Problem: find the share of In replaced by Ga for which the calculated lattice parameter a of AlIn3O6 (R3) lies within 0.0200 Å of 5.3241 Å. Method: PBEsol, in VASP 6.6.1. Only the following settings are available for runs: 0, 33.3, 66.7 and 100 %.

At 66.7 %, the starting point, the result is 5.0775 Å.
The value is below the target. With only one run we do not yet know the direction, so we try 100 % and obtain 4.9469 Å.
The linear estimate from the last two runs is about 4 %. The nearest setting we can use is 0 %, and it yields 5.3364 Å.
That is within the tolerance, and the search is complete.